For GaAlSb2 (P-4m2), the biaxial strain in the (001) plane giving an elastic constant C11 of 104 GPa within 1 GPa is located by calculations with PBEsol in Quantum ESPRESSO 7.5. Runs can be performed at -1.2, 0, +1.2 and +2.4 %, and at no other setting.

Run 1 is made at 0 % and gives 99 GPa. The value is too low. One run does not indicate the direction, so a second run follows at +2.4 %, giving 89 GPa. A straight line through the last two runs reaches the target at about -1.2 %. The nearest available setting is -1.2 %, which gives 104 GPa. This meets the target within the tolerance. In total, three runs were needed.